In this example we had 10 crystals that contain barium and wanted to find one with a shear modulus of 24.50 GPa, within 3.00 GPa. We calculated the shear modulus with PBEsol in the unnamed code, one candidate at a time.

The formation energy of each candidate was already known from earlier calculations. We listed these values in the table below.

| candidate | structure | formation energy (eV/atom) |
|---|---|---|
| BaSrMn2O6 | Fm-3m | −2.28 |
| Ba3MgO | Pm-3m | −1.06 |
| BaSrCa2Sb2O | I4mm | −1.70 |
| Ba2ZrPbO6 | Fm-3m | −2.58 |
| Ba3ZrPb2O9 | P-3m1 | −2.31 |
| BaW2Se6 | C2/m | −0.61 |
| BaSr3CaO5 | Cm | −2.77 |
| BaAgBi | P6_3/mmc | −0.68 |
| BaAlBO3F2 | P-62c | −3.22 |
| Ba2RuPbO6 | P4/mmm | −1.77 |

Among crystals that contain barium, a higher formation energy had mostly gone together with a lower shear modulus in earlier results. This pattern helped us decide which candidate to try.

As the first candidate we took BaSr3CaO5. The result was 52.73 GPa. This was too high, so next we chose a crystal with a higher formation energy: BaSrMn2O6, whose formation energy is −2.28 eV/atom. It gave 115.52 GPa. Here the rule of thumb failed: the result for BaSrMn2O6 was further from the target than before. Other things besides the formation energy played a part, so we went on. We were above the target. Following the rule of thumb, we tried BaW2Se6, whose formation energy of −0.61 eV/atom is higher. The result was 14.75 GPa. From a linear estimate through the last two points, the target lay near a formation energy of −0.77 eV/atom. The nearest candidate left was BaAgBi, with −0.68 eV/atom. Its result was 24.77 GPa. This was the crystal we had been looking for, so the search stopped here.